## Selecting from crystals that contain aluminium by formation energy

This section searches 16 crystals that contain aluminium for one with a formation energy of −1.1051 eV/atom, within 0.1000 eV/atom, calculating one candidate at a time with MACE-MPA-0 in MACE 0.3.16. The table below lists the volume per atom of each candidate, taken from earlier calculations.

| candidate | volume per atom (Å³) |
|---|---|
| ScAlAs2 (Pnma) | 20.2 |
| TiAl2Co2W (Imm2) | 13.3 |
| Al2Ga3SbAs3N3 (P31m) | 17.9 |
| Sc2AlInN4 (P2/m) | 11.2 |
| GaAlN2 (P4/mmm) | 9.1 |
| HfAl2PbO6 (Imm2) | 11.0 |
| Al6Sb5As (P-62m) | 22.7 |
| ScZnAlPd (F-43m) | 16.3 |
| AlNiCuPt (P4mm) | 13.1 |
| ScNbAlGaSb2 (Cm) | 20.0 |
| Sc2AlGaO6 (P-6m2) | 11.0 |
| ScAlO3 (P3m1) | 11.7 |
| YbLuAl2O6 (P-3m1) | 11.6 |
| Ba3LaTaAl3O12 (Amm2) | 12.6 |
| TiAl8Ag3 (C222) | 18.1 |
| La3Al2GaO9 (P-3m1) | 11.4 |

For crystals that contain aluminium, earlier results point to a trend: a larger volume per atom mostly comes with a higher formation energy. The choice of candidates follows it.

For Sc2AlGaO6, the first candidate, the result is −3.1287 eV/atom.

The next candidate, ScZnAlPd, has a larger volume per atom (16.3 Å³), as the last result was too low. It gives −0.6623 eV/atom.

Too high. Moving to a smaller volume per atom, the next choice is TiAl2Co2W (13.3 Å³), which yields −0.3293 eV/atom.

With TiAl2Co2W, the result moved away from the target, so factors other than the volume per atom play a part. The search goes on. The next candidate, Sc2AlInN4, has a smaller volume per atom (11.2 Å³), as the last result was too high. It gives −1.1287 eV/atom.

This is the crystal that was looked for, and the search ends here.